## Pressure as a control on the band gap of Ga4As3P (Pm)

My aim in this section is to find the pressure at which Ga4As3P (Pm) attains a band gap of 1.534 eV, to within 0.004 eV. The calculations were done with HSE06@PBE, using GPAW 26.7.0. The geometries come from an earlier relaxation with PBEsol. The available data are limited to the settings 0, 0.5, 1, 1.5 and 2 GPa.

I started the search at 0 GPa, where the value comes out as 1.500 eV.

I began at one end of the range of settings, and the result there was too low. All remaining candidates lie on the opposite side, so the second run uses 1 GPa. It gives 1.546 eV.

Because 0 GPa and 1 GPa give results on opposite sides of the target, I next ran at 0.5 GPa, which lies between them, and found 1.525 eV.

The closest I can get is 0.5 GPa, which gives 1.525 eV. The target of 1.534 eV lies between the results for 0.5 GPa and 1 GPa, neighbouring settings with no other available setting between them, and neither is within the tolerance. Joining the two results by a straight line, I find the target at about 0.71 GPa.